Calculations with HSE06@PBE in GPAW were made, one candidate at a time, to find which of 10 films that contain aluminium reached an electron affinity of 3.166 eV, within 0.030 eV. Before these calculations, the structures had been relaxed using PBEsol. The band gap of each candidate was already known from earlier calculations and is listed below.

```
candidate        crystal structure                    film  band gap (eV)
Al3InAs4(010)                   Cm                   4.1 Å          2.453
AlGa2As3(100)                 Imm2                  10.1 Å          1.414
AlIn3N4(11-20)                P3m1                   5.1 Å          1.411
Al2SiGeO7(010)                  Cm                   7.8 Å          4.743
AlSb(110)              zinc blende                  13.1 Å          1.163
AlGaIn2As4(010)                 Cm                  10.4 Å          1.404
GaAlN2(11-20)                    –  8 Å, Ga at the surface          3.427
AlIn2P3(100)                 I-4m2                   8.1 Å          1.947
AlGa2P3(11-20)                P3m1                   3.9 Å          2.705
Al2B3N5(100)                    C2                   9.4 Å          4.949
```

Earlier results for films that contain aluminium showed that those with a larger band gap mostly had a smaller electron affinity, and this guided the choice of candidates.

1. First, AlIn2P3(100) was calculated, with a result of 3.816 eV.
2. To bring the value down, the search moved to a larger band gap: GaAlN2(11-20), with 3.427 eV, gave 3.163 eV.

It was thus the crystal the search had aimed at, and no further candidates were examined.